## Screening crystals of space group Fm-3m that contain ruthenium for a target density of states near the Fermi level

Among 11 crystals of space group Fm-3m that contain ruthenium, the aim is to find one whose density of states near the Fermi level is 0.896 states/eV per atom, within 0.030 states/eV per atom. Each candidate is calculated in turn with r2SCAN using VASP 6.6.1. Before these calculations, the structures were relaxed with a different method, PBEsol.

For each candidate, the mean atomic mass is already known:

| candidate | mean atomic mass (u) |
|---|---|
| GaRu3 | 93 |
| Ba2RuSnO6 | 59 |
| Ba2TaRuO6 | 65 |
| AlRu3 | 83 |
| AlRuBi2O6 | 64 |
| TaRuSn2O6 | 62 |
| CaRu2GeO6 | 41 |
| Sr2RuSnO6 | 49 |
| HfRuPb2O6 | 79 |
| HfRuSn2O6 | 61 |
| BaSrRu2O6 | 52 |

In earlier results for crystals of space group Fm-3m that contain ruthenium, mean atomic mass and density of states near the Fermi level have mostly risen together, a higher mean atomic mass going with a higher density of states near the Fermi level. This helps decide which candidate to try.

The first candidate is Ba2TaRuO6, with a density of states near the Fermi level of 0.320 states/eV per atom. Too low, so GaRu3 is tried next, with a higher mean atomic mass of 93 u. Its result is 0.910 states/eV per atom. Since the value is within the tolerance, this crystal is the answer, and no further crystals need to be checked.